**Screening crystals that contain indium by band gap**

Among 11 crystals that contain indium I want to find one with a band gap of 0.889 eV, within 0.040 eV. The band gap is computed with PBE in CP2K for one candidate after another. These values rest on structures that had already been relaxed, using PBEsol rather than the present method.

Each candidate comes with a known mean atomic mass, given in this table.

| candidate | structure | mean atomic mass (u) |
|---|---|---|
| In2S3 | R-3c | 65.16 |
| InAlSb2 | Cm | 96.33 |
| InOF | R-3m | 49.94 |
| GaInTe2 | I222 | 109.94 |
| In3NiAu2 | P3m1 | 132.85 |
| ScInN2 | P4/mmm | 46.95 |
| In3Ag2 | P-3m1 | 112.04 |
| AlIn3N4 | Pm | 53.43 |
| Zn2InAgS4 | I-42m | 60.21 |
| Al4In3As4P3 | R3m | 60.36 |
| GaIn3As2P2 | Cm | 78.25 |

For crystals that contain indium, I know from earlier results that the band gap mostly falls as the mean atomic mass rises. Where I need a smaller band gap, I pick a candidate whose mean atomic mass is higher. For GaIn3As2P2, the first candidate, I find 0.204 eV. Too low, then. I move to InOF, whose mean atomic mass is lower at 49.94 u, and get 1.411 eV. A linear estimate from the last two runs gives a mean atomic mass of about 62.18 u. The closest candidate still available is Al4In3As4P3, at 60.36 u, and it comes out at 0.862 eV. That is within the tolerance, so this is the crystal I was looking for.